**Finding the strain along [100] under uniaxial stress at which Sn4SeS7 (Pm) reaches a target density**

For Sn4SeS7 (Pm), which strain along [100] under uniaxial stress brings the density to 4.660 g/cm³? We accept a result within 0.005 g/cm³. Calculations are done with SevenNet-l3i5+D3(BJ), using SevenNet. Runs are possible only at -3, -1.5, 0, +1.5 and +3 %.

Starting at +1.5 % gives 4.581 g/cm³.

The value so far is too low. Since stretching a crystal usually lowers its density, the next setting is -1.5 %. It gives 4.636 g/cm³.

A straight line through the last two runs reaches the target at about -2.8 %. The nearest available setting is -3 %. It gives 4.663 g/cm³.

The result lies within the tolerance, so the search is over.